Search over pressure for a target minimum optical phonon frequency of Be (hcp)

For Be (hcp), I searched for the pressure that brings the minimum optical phonon frequency to 472.95 cm⁻¹ ± 1.00 cm⁻¹. All runs used r2SCAN in the unnamed code. Only the settings 0, 2.5, 5 and 10 GPa are open to me for calculations.

I began with a run at 2.5 GPa, which gave 480.34 cm⁻¹. The value is above the target. To find the direction, I tried 0 GPa, which gave 472.77 cm⁻¹. The result lies within the tolerance of the target, so no further runs are needed.